**On the thickness of a film with (10-10) faces required for a given ionisation energy of Sr2MgH6 (P-3m1)**

At what thickness of a film with (10-10) faces does the ionisation energy of Sr2MgH6 (P-3m1) reach 3.846 eV, to within 0.006 eV? This question is addressed here by calculations with PBE0@PBE in GPAW. Relaxation of the crystal structures was carried out in advance with PBEsol. The set of settings at which calculations were possible is limited to 4.7, 9.4, 14.1 and 18.7 Å.

The starting point is 14.1 Å, for which the calculation returns 3.833 eV. The value lies below the target. To establish the direction in which to proceed, a second run is made at 9.4 Å, with the result 3.822 eV. As the last step led away from the target, the next setting, 18.7 Å, is chosen on the other side. It gives 3.848 eV. With this result inside the tolerance, the search is complete after three runs.

The following table gathers the runs described in this section, listed in the order in which they were performed.

\begin{tabular}{lr}
\hline
thickness (Å) & ionisation energy (eV) \\
\hline
14.1 & 3.833 \\
9.4 & 3.822 \\
18.7 & 3.848 \\
\hline
\end{tabular}